Using LDA in GPAW 26.7.0 with local orbitals, I looked for the strain along [100] under uniaxial stress at which the band gap of As2S3 (P-1) equals 1.45 eV to within 0.01 eV. The atomic positions and cells had been relaxed with PBE+D3(BJ) before I ran these calculations. The settings available to me were limited to -2.25, -1.5, -0.75 and 0 %.

At -2.25 %, the result is 1.51 eV. At the edge of the available range, the first setting gives a value above the target. The search is thus restricted to one side. Setting -0.75 % is tried next and yields 1.41 eV. By a straight line through the last two points, the target should lie around -1.35 %. At -1.5 %, the nearest setting, the result is 1.44 eV. That is close enough to the target of 1.45 eV, so the search ends after three runs.